# Tuning the density of Lu2NbAlO7 (Cm) by biaxial strain in the (001) plane

We run SIESTA with vdW-DF-cx at several values of the biaxial strain in the (001) plane until the density of Lu2NbAlO7 (Cm) lies within 0.007 g/cm³ of 6.207 g/cm³. The setup permits runs at -0.8, 0, +0.8 and +1.6 %. No intermediate or further settings enter the calculation.

The first run, at +0.8 %, gives 6.162 g/cm³. The current value is too low. Since stretching a crystal usually lowers its density, the search moves to −0.8 %, which gives 6.255 g/cm³. The last two runs define a line that meets the target at roughly +0.03 %. We take the nearest setting, 0 %, and get 6.207 g/cm³. This lies within the tolerance, and the search ends after three runs.